Finding the biaxial strain in the (0001) plane at which BAs (wurtzite) reaches a target volume per atom

This section seeks the biaxial strain in the (0001) plane that brings the volume per atom of BAs (wurtzite) to 13.82 Å³, within 0.06 Å³. The calculations are done with PBE in CP2K. Within this work, runs are possible at -2.4, -1.2, 0, +1.2 and +2.4 % and at no other settings.

A first run is made at 0 % and gives 14.00 Å³. It is known that stretching a crystal usually gives it more volume. With the present value too high, the next run therefore uses -2.4 %, which yields 13.38 Å³. The last two runs, joined by a straight line, place the target at about -0.7 %. At -1.2 %, the nearest setting to that, the result is 13.68 Å³. No setting reaches the target. The neighbouring settings -1.2 % and 0 % give results on either side of 13.82 Å³, but neither lies within the tolerance. The closer of the two is -1.2 %, with 13.68 Å³. A straight line between the two results reaches the target at about -0.7 %.